For SiGeO4 (Cmmm), the strain along [100] under uniaxial stress is varied until the density comes to 5.19 g/cm³ within 0.01 g/cm³. Runs use the unnamed code with PBE. Each run must use one of the following settings: -2.4, -1.2, 0, +1.2 and +2.4 %.

Run 1 at 0 %: 5.14 g/cm³.

With the value too low, the search moves toward -2.4 % because stretching a crystal usually lowers its density. That run gives 5.24 g/cm³.

A straight line through the last two runs reaches the target at about -1.2 %. The nearest available setting, -1.2 %, gives 5.19 g/cm³.

This meets the target 5.19 g/cm³ within the tolerance. The search ends here, after three runs.

The table below lists all runs described above, in the order in which they were made.

```
strain (%)  density (g/cm³)
0                      5.14
-2.4                   5.24
-1.2                   5.19
```